**Al2InN3 (Cc): biaxial strain in the (001) plane required for a given mean nearest-neighbour distance**

We seek the biaxial strain in the (001) plane that brings the mean nearest-neighbour distance of Al2InN3 (Cc) to 1.918 Å, within 0.001 Å, using SevenNet-l3i5 calculations in SevenNet. Only the settings -2.25, -1.5, -0.75 and 0 % are available for calculation.

First result, at 0 %, is 1.941 Å. Result so far: too high. Known relation: stretching a crystal usually moves its atoms apart. Next setting accordingly: -0.75 %. Value: 1.934 Å.

By a straight line through the last two points, the target lies at about -2.46 %. Next run at -2.25 %, the nearest possible setting, gives 1.918 Å. The target is 1.918 Å, and this result is within the tolerance. Total: three runs.

Table of runs, in the order performed:

| strain (%) | mean nearest-neighbour distance (Å) |
|---|---|
| 0 | 1.941 |
| -0.75 | 1.934 |
| -2.25 | 1.918 |